The question is which of 12 crystals of space group Cm has a minimum direct gap of 1.696 eV, to within 0.060 eV. Candidates are calculated one after the other with PBE+D3 in CP2K 2026.2. The mean atomic mass of each candidate needs no new calculation. It is given in the table below.

<table>
<tr><th>candidate</th><th>mean atomic mass (u)</th></tr>
<tr><td>Sn4SeS7</td><td>65</td></tr>
<tr><td>AlGa2InSe6</td><td>76</td></tr>
<tr><td>AlGaInSb3</td><td>96</td></tr>
<tr><td>MgZnTe2</td><td>86</td></tr>
<tr><td>Zn3CdHg2S6</td><td>75</td></tr>
<tr><td>MgZnSe2</td><td>62</td></tr>
<tr><td>Al2GaBAs4</td><td>54</td></tr>
<tr><td>Cd2SbPS6</td><td>57</td></tr>
<tr><td>BiSbSe3</td><td>114</td></tr>
<tr><td>CuAg2TeS3I</td><td>79</td></tr>
<tr><td>MgZnO2</td><td>30</td></tr>
<tr><td>AlGaInAs3</td><td>73</td></tr>
</table>

Among crystals of space group Cm, a higher mean atomic mass mostly goes with a smaller value of the minimum direct gap, according to earlier results. The search uses this relation.

The search starts with BiSbSe3, which gives 0.192 eV.

The value falls short of the target, so the search moves to a lower mean atomic mass. The next candidate, Cd2SbPS6, has 57 u. It yields 1.393 eV.

Too low a value calls for a lower mean atomic mass. The candidate Al2GaBAs4, with 54 u, is calculated next and gives 0.684 eV.

Contrary to the expected trend, Al2GaBAs4 takes the value further from the target. This shows that the mean atomic mass is not the only factor. The search continues. Since the result is too low, a candidate with a lower mean atomic mass is chosen. MgZnO2 has a mean atomic mass of 30 u and gives 1.750 eV.

MgZnO2 meets the target with 1.750 eV. The search needed four runs.